Which of 13 crystals that contain germanium had a longitudinal speed of sound of 5.8 km/s, within 0.2 km/s? To find out, we calculated the longitudinal speed of sound of one candidate at a time, using SevenNet-0 in SevenNet.

We began by looking up the mean nearest-neighbour distance of each candidate, which earlier calculations had already provided. These values are collected here.

```
candidate        structure  mean nearest-neighbour distance (Å)
Hf2GeSnO8             P2/m                               2.0112
Ni3PtGe4            Pmc2_1                               2.4007
Si7GeC8               P3m1                               1.9018
TiNiGe        half-Heusler                               2.4599
BaIn2AuGe             I4mm                               2.9114
CoPtSiGe            Pmn2_1                               2.3649
NbW4MoSi8Ge4          Amm2                               2.6309
Ni8Si7Ge                Pm                               2.2991
GePbO4                Cmmm                               1.9726
Al2GeSnO6               R3                               1.9554
HfGeSn2O8               Cm                               1.9941
ZrHfTiGeO8             I-4                               1.8830
Ge2Se3S                 C2                               2.3304
```

Our choice was guided by earlier results for crystals that contain germanium. In those, a larger mean nearest-neighbour distance had mostly come with a lower longitudinal speed of sound.

As the first candidate we took Ni3PtGe4. The result was 4.3 km/s. We were below the target. Following the rule of thumb, we tried Hf2GeSnO8, whose mean nearest-neighbour distance of 2.0112 Å is smaller. The result was 6.3 km/s. Too high. We moved to a crystal with a larger mean nearest-neighbour distance and chose Ni8Si7Ge, at 2.2991 Å. Its result was 5.8 km/s. This crystal met the target of 5.8 km/s within the tolerance, so we stopped.